Which of the 16 crystals of space group Fm-3m has a formation energy of −0.87 eV/atom, within 0.06 eV/atom? We calculate the formation energy of one candidate after another with PBEsol in VASP. We begin from the volumes per atom obtained in earlier calculations, shown for each candidate in the table that follows.

```
candidate,volume per atom (Å³)
Cs2GaAgCl6,26.05
Na2ReCl6,24.30
CaLaCo2O6,10.48
Na2TiCl6,23.69
Rb2TiCl6,26.83
Mg2NbAlO6,10.80
TaV3,14.19
La2TiFeSe6,22.32
InRePb2O6,13.47
ZrHfSn2O6,13.91
Na6CdBr8,27.47
K6NCl3,35.21
Ba2HgTeO6,15.14
ZrSn2PbO6,14.49
Sr2InPO6,11.40
CsLaTa2O6,13.40
```

To decide which candidate to try, we rely on earlier results for crystals of space group Fm-3m, in which those with a larger volume per atom mostly also have a higher formation energy.

The first candidate is Rb2TiCl6, whose formation energy comes out at −1.88 eV/atom. The result is too low, so we pick K6NCl3, which has a larger volume per atom of 35.21 Å³. Its calculation gives −0.90 eV/atom. This is the crystal we were looking for, so the search ends here after two runs.